The aim here is to find, among 15 crystals of space group Cm, one with a bulk modulus of 119.22 GPa to within 6.00 GPa. Each candidate is calculated in turn using SevenNet-0 in SevenNet. The table below summarizes what earlier calculations give for the mean nearest-neighbour distance of each candidate.

```json
[
  {"candidate": "Al3SbAs2", "mean nearest-neighbour distance (Å)": 2.507},
  {"candidate": "Al2Ga3InAs4N2", "mean nearest-neighbour distance (Å)": 2.165},
  {"candidate": "TiSiC2", "mean nearest-neighbour distance (Å)": 1.937},
  {"candidate": "TaNbAs2P2", "mean nearest-neighbour distance (Å)": 2.541},
  {"candidate": "ScTa2GaO8", "mean nearest-neighbour distance (Å)": 1.911},
  {"candidate": "MgZn2CdS4", "mean nearest-neighbour distance (Å)": 2.403},
  {"candidate": "Au2HgSiTe3S", "mean nearest-neighbour distance (Å)": 2.474},
  {"candidate": "MgCo3O4", "mean nearest-neighbour distance (Å)": 1.988},
  {"candidate": "MgZnHgTe3", "mean nearest-neighbour distance (Å)": 2.756},
  {"candidate": "Fe2CoNi", "mean nearest-neighbour distance (Å)": 2.444},
  {"candidate": "AlIn3Sb2P2", "mean nearest-neighbour distance (Å)": 2.581},
  {"candidate": "CaMg2CdO4", "mean nearest-neighbour distance (Å)": 2.054},
  {"candidate": "MgZnSe2", "mean nearest-neighbour distance (Å)": 2.516},
  {"candidate": "La2TaSbO8", "mean nearest-neighbour distance (Å)": 2.049},
  {"candidate": "NbSi7C8", "mean nearest-neighbour distance (Å)": 1.901}
]
```

Earlier work on crystals of space group Cm suggests a helpful rule for them: where the mean nearest-neighbour distance is larger, the bulk modulus is mostly lower. This guides the choice.

First up is Al3SbAs2, which gives 60.33 GPa.

Since the result is below the target, the next candidate should have a smaller mean nearest-neighbour distance. We pick Al2Ga3InAs4N2 (2.165 Å), which gives 58.92 GPa.

The outcome for Al2Ga3InAs4N2 runs against the rule of thumb, so the mean nearest-neighbour distance cannot be all that matters. We proceed with the remaining candidates. Since the result is below the target, the next candidate should have a smaller mean nearest-neighbour distance. We pick NbSi7C8 (1.901 Å), which gives 194.86 GPa.

From a linear estimate based on the last two results, the target lies at a mean nearest-neighbour distance of about 2.048 Å. Among those left, La2TaSbO8 is nearest (2.049 Å) and gives 122.45 GPa.

So this crystal is the one sought, found in four runs.